The question is which of 11 films that contain magnesium has an ionisation energy of 5.61 eV, within 0.06 eV. I calculated the ionisation energy with PBEsol in GPAW, one candidate at a time. Before these calculations, the structures had been relaxed with r2SCAN, which is another method.

Earlier calculations give the following band gap for the candidates:

| candidate | crystal structure | film | band gap (eV) |
|---|---|---|---|
| MgCd5SeS5(10-10) | P31m | 6.2 Å | 2.155 |
| MgZnO2(001) | – | 8 Å, Zn at the surface | 1.361 |
| Mg4Se3S(11-20) | P-6m2 | 11.1 Å | 2.193 |
| MgPb2Te2Se(110) | I4mm | 6.3 Å | 0.661 |
| MgCdHgTe3(010) | Imm2 | 6.9 Å | 1.364 |
| MgSe(11-20) | – | 8 Å, Se at the surface | 2.842 |
| MgTe(110) | rock salt | 12.5 Å | 0.507 |
| MgO(001) | – | 8 Å, Mg at the surface | 3.803 |
| MgSiO3(001) | C2/c | 7.4 Å | 3.045 |
| SrMgSe2(110) | P4/mmm | 14.8 Å | 0.897 |
| MgCd2Te2Se(010) | Cm | 11.2 Å | 1.630 |

Among films that contain magnesium, the earlier data show band gap and ionisation energy mostly rising together: a larger band gap usually means a higher ionisation energy. The choice of candidates follows that.

1. Starting with MgCd5SeS5(10-10), the calculated ionisation energy is 6.19 eV.
2. Since the result is above the target, I picked a crystal with a smaller band gap, SrMgSe2(110) with 0.897 eV, and got 4.53 eV.
3. Drawing a straight line through the previous two points, the target should be near a band gap of 1.715 eV. The nearest remaining candidate is MgCd2Te2Se(010), at 1.630 eV, which gives 5.62 eV.

It's within the tolerance, so this is the one. Total: three runs.